At which share of Te replaced by P does the heat capacity at 300 K of LaTe (rock salt) reach 24.32 J/(K·mol of atoms), within 0.08 J/(K·mol of atoms)? Calculations with PBEsol in Quantum ESPRESSO answer this. The calculations are limited to 0, 25, 50, 75 and 100 %.

A first calculation at 50 % yields 24.71 J/(K·mol of atoms). That is too high, and one run does not show which way to go, so a second run follows at 0 %. It gives 25.30 J/(K·mol of atoms).

From a straight line through the last two runs, the estimate is 83 %. The run at 75 %, nearest to it, gives 24.32 J/(K·mol of atoms). The target, 24.32 J/(K·mol of atoms), is met within tolerance, and the search ends.

The full sequence of runs is given below.

| share replaced (%) | isobaric heat capacity at 300 K (J/(K·mol of atoms)) |
|---|---|
| 50 | 24.71 |
| 0 | 25.30 |
| 75 | 24.32 |